At which strain along [001] under uniaxial stress does Cr2SiO4 (Fddd) have a minimum direct gap of 1.537 eV? A deviation of up to 0.003 eV is accepted. The search uses LDA calculations run in CP2K. The calculations used structures relaxed earlier with PBE. The set of accessible settings is limited to -3, -1.5, 0, +1.5 and +3 %.

At +1.5 %, the first run gives 1.484 eV. The value falls short of the target. One result does not fix the direction. A second run at 0 % yields 1.514 eV.

A straight line through the last two runs reaches the target at about -1.1 %. The nearest available setting is -1.5 %. It gives 1.529 eV. Drawing a straight line through the last two runs puts the target at about -2.3 %. The run is made at -3 %, as close as possible. It gives 1.536 eV. The target of 1.537 eV is met within the tolerance. The search stops here.